The aim is to find, among 9 crystals of space group P-4m2 that contain nitrogen, one whose static permittivity is 10.94 within 0.10. Candidates are done one at a time, with PBEsol in Quantum ESPRESSO.

For each candidate, the band gap is already known from earlier calculations. The values follow.

| candidate | band gap (eV) |
|---|---|
| YAl2Ga3N6 | 1.655 |
| YInN2 | 0.529 |
| ScAl2Ga3N6 | 2.352 |
| KYMgN2 | 1.108 |
| YAlN2 | 0.786 |
| ScAl5N6 | 2.597 |
| GaAl3N4 | 3.139 |
| ScGa5N6 | 1.766 |
| Sc2AlInN4 | 1.769 |

Earlier results on crystals of space group P-4m2 that contain nitrogen give a trend. Where the band gap is larger, the static permittivity is mostly lower. The choice of candidate follows it. The first calculation, for KYMgN2, gives 12.97. Since this exceeds the target, the search moves to a larger band gap. ScAl2Ga3N6 has 2.352 eV and gives 10.45. This is below the target. A candidate with a smaller band gap is needed, and Sc2AlInN4 (1.769 eV) is chosen. It gives 12.02. The search ends without a match. The results so far and the rule behind the search put the wanted band gap between 1.769 eV and 2.352 eV. No untried candidate falls in that range. The closest result was for ScAl2Ga3N6, at 10.45.